**Lattice parameter a of Na2Cd3Te4 (P-43m) as a function of pressure**

This search determines the pressure that brings the lattice parameter a of Na2Cd3Te4 (P-43m) to 6.641 Å (tolerance 0.005 Å). Each run is a PBEsol calculation in Quantum ESPRESSO 7.5. Runs are available only at 0, 0.5, 1 and 1.5 GPa.

The search starts at 0 GPa, where the value is 6.714 Å. Because pressure usually shortens the lattice parameters, a value that is too high calls for a move toward 0.5 GPa. That run gives 6.677 Å. A straight line through the last two runs reaches the target at about 0.99 GPa. The nearest available setting, 1 GPa, gives 6.644 Å. The result matches the target of 6.641 Å within the tolerance, so the search stops after three runs.

The following table gives every run in the sequence in which it was carried out.

```
pressure (GPa),a (Å)
0,6.714
0.5,6.677
1,6.644
```